For MnCo4W3P4 (Pm), the volume per atom depends on the biaxial strain in the (010) plane. The aim is a volume per atom of 11.92 Å³, within 0.02 Å³. We calculate it with MACE-MPA-0 in MACE 0.3.16. Runs are possible at -1.6, -0.8, 0, +0.8 and +1.6 %, and at no other setting.

We begin at 0 %. The result is 11.76 Å³. The current value is too low. We recall that stretching a crystal usually gives it more volume. This points to +0.8 % as the next setting, and the calculation gives 11.85 Å³. A straight line through the last two runs reaches the target at about +1.42 %. The nearest available setting is +1.6 %. It gives 11.93 Å³. That value falls within the tolerance, and the search stops here.